This section describes a search among 11 crystals that contain silver for a Debye temperature of 199.0 K (tolerance 10.0 K). Candidates were calculated sequentially with PBE in VASP. Earlier calculations provide the volume per atom for every candidate. These values are collected in the following table.

| candidate | volume per atom (Å³) |
|---|---|
| AgPO3 (Fd-3m) | 9.998 |
| TaAg2SbO6 (R-3) | 12.337 |
| AgHgO (half-Heusler) | 17.277 |
| ZnAg3 (Cmmm) | 17.124 |
| AgPb3 (Cu3Au type) | 28.463 |
| AgMo3 (Cu3Au type) | 15.936 |
| LuAg (CsCl type) | 22.599 |
| AlAgSeS (Cc) | 23.352 |
| Ag2SiF6 (Fm-3m) | 13.530 |
| Na2AgAs (Cmcm) | 23.437 |
| Al2CuAgS4 (I-4) | 20.145 |

Previous results for crystals that contain silver show a general tendency for the Debye temperature to be lower when the volume per atom is larger, and candidates were chosen with this in mind.

For TaAg2SbO6, taken first, the result is 449.2 K.

Being above the target, this result points to a larger volume per atom. LuAg, with 22.599 Å³, was therefore calculated next and gives 204.6 K.

This is the crystal sought, identified after two runs.